The task: find, among 12 crystals of space group P-4m2 that contain carbon, one with a density of 4.09 g/cm³, to within 0.20 g/cm³. Each candidate is calculated separately with PBEsol in GPAW. The mean atomic mass is already known for each candidate. The table lists it.

| candidate | mean atomic mass (u) |
|---|---|
| SiC3 | 16.03 |
| SiPbC2 | 64.83 |
| TiSiC2 | 24.99 |
| GeC3 | 27.17 |
| Si2SnCO8 | 26.24 |
| WSiC2 | 58.99 |
| SnC3 | 38.69 |
| La3Sc3Tl2C2 | 98.44 |
| ScZnAlC2 | 32.27 |
| Ba3Zr3Sn2C2 | 94.71 |
| PbC3 | 60.81 |
| Li2AlGaC2 | 22.43 |

In crystals of space group P-4m2 that contain carbon, mean atomic mass and density mostly rise together: a higher mean atomic mass goes with a higher density. Earlier results show this, and we use it here.

The first candidate is WSiC2. Its density comes out at 8.35 g/cm³. The result is above the target. Next: a crystal with a lower mean atomic mass, namely Li2AlGaC2 (22.43 u). Result: 3.69 g/cm³. From a straight line through the two most recent points, a mean atomic mass of about 25.57 u is expected to meet the target. Among those left, TiSiC2 (24.99 u) is nearest, and its result is 3.56 g/cm³. TiSiC2 breaks the rule of thumb. Its result moved away from the target. Clearly mean atomic mass is not the only factor. We go on. Since the result is too low, we choose a crystal with a higher mean atomic mass. This is ScZnAlC2, at 32.27 u. Its result is 4.07 g/cm³. That matches the target. The search stops here.